### Finding the pressure at which VSe2 (CdI2 type) reaches a target maximum atomic spin moment

For VSe2 (CdI2 type), the pressure giving a maximum atomic spin moment of 0.364 μB within 0.007 μB is located with LDA calculations in VASP 6.6.1. Structural relaxation was carried out beforehand with rVV10. The accessible settings are limited to 0, 0.5, 1 and 1.5 GPa.

We start at 1.5 GPa, which gives 0.306 μB. With the first run at an end of the range and its value too low, the remaining candidates all lie on one side. 1 GPa comes next and yields 0.360 μB. This is within tolerance of the target, and the search ends.